# Search among crystals that contain tungsten for a target density

Among 9 crystals that contain tungsten, we looked for a density of 6.458 g/cm³ to within 0.400 g/cm³, calculating one candidate at a time with PBE in the unnamed code.

The table below gives the known mean atomic mass of each candidate.

<table>
<tr><th>candidate</th><th>mean atomic mass (u)</th></tr>
<tr><td>W2Cl3 (P-3m1)</td><td>94.81</td></tr>
<tr><td>Al6W (P4/mmm)</td><td>49.39</td></tr>
<tr><td>AgW2 (R-3m)</td><td>158.52</td></tr>
<tr><td>WMoGe4 (Cmmm)</td><td>95.05</td></tr>
<tr><td>Nb3W (ReO3 type)</td><td>115.64</td></tr>
<tr><td>WSi4 (Amm2)</td><td>59.24</td></tr>
<tr><td>ZrWN2 (R-3m)</td><td>75.77</td></tr>
<tr><td>WSi4B (I4/mmm)</td><td>51.16</td></tr>
<tr><td>W5C (I4/m)</td><td>155.20</td></tr>
</table>

Earlier results had shown that, for crystals that contain tungsten, the mean atomic mass and density mostly rise together, a higher mean atomic mass going with a higher density. This informed the choice.

First calculated was Al6W, with a density of 4.836 g/cm³. Too low. The next candidate, WSi4, had a higher mean atomic mass of 59.24 u and came out at 6.423 g/cm³. This was the crystal we were looking for, so the search ended after two runs.